### Candidates among crystals of two elements for a specified volume per atom

Which of 11 crystals of two elements has a volume per atom of 17.510 Å³, within 0.200 Å³? I calculate the volume per atom one candidate at a time with EAM in LAMMPS. For guidance, here is the mean atomic mass of each candidate, known beforehand.

```json
[
  {"candidate": "AlCu3 (Cu3Au type)", "mean atomic mass (u)": 54.4},
  {"candidate": "Au3Pt (C2/m)", "mean atomic mass (u)": 196.5},
  {"candidate": "ZrTi2 (P-6m2)", "mean atomic mass (u)": 62.3},
  {"candidate": "Pt5Mo (P-62m)", "mean atomic mass (u)": 178.6},
  {"candidate": "Fe4Ni3 (C2/m)", "mean atomic mass (u)": 57.1},
  {"candidate": "TiW2 (Cmmm)", "mean atomic mass (u)": 138.5},
  {"candidate": "AgPd (P4/nmm)", "mean atomic mass (u)": 107.1},
  {"candidate": "W2Mo (CdI2 type)", "mean atomic mass (u)": 154.5},
  {"candidate": "Ta2W3 (C2/m)", "mean atomic mass (u)": 182.7},
  {"candidate": "CuPt2 (CdI2 type)", "mean atomic mass (u)": 151.2},
  {"candidate": "Ta4W (I4/m)", "mean atomic mass (u)": 181.5}
]
```

Among crystals of two elements, a higher mean atomic mass has mostly gone with a larger volume per atom in earlier results. This guides which candidate I try next.

I start with Pt5Mo, which gives 15.358 Å³. Too low. I pick Ta2W3, with a higher mean atomic mass of 182.7 u, and get 16.599 Å³. The result is below the target. Next is Au3Pt, whose mean atomic mass is higher at 196.5 u. It gives 17.437 Å³. This crystal fits the requirement. Search complete.